# Looking through crystals of space group I-4m2 for a set value of band gap

This search goes through 14 crystals of space group I-4m2 one at a time, calculating the band gap with RPBE in GPAW, until one reaches 1.7 eV within 0.1 eV. These runs used structures relaxed previously with PBE. Below, for each candidate, is its mean atomic mass, which is known beforehand.

```
candidate,mean atomic mass (u)
Ti2SiSnO8,31
Zn2CdS3,57
Cd3TeS2,88
Cd3SeS2,80
Al3Sb2P,59
Zr2SiSnO8,38
MgZn2O3,34
GeBi2Te4,143
MnFeNi2,57
In2GeTe2S2,89
Ga2GeTe4,103
CdHgTeSe,130
ZrTiSiSnO8,34
MnFePt2,125
```

Previous results suggest that, for crystals of space group I-4m2, the band gap is mostly smaller where the mean atomic mass is higher. Candidates are picked with this in mind.

First up is Cd3SeS2, which gives 1.0 eV. That is too low, so a crystal with a lower mean atomic mass is next: Zn2CdS3, whose mean atomic mass is 57 u. It gives 1.7 eV. That is the one. Two runs in all.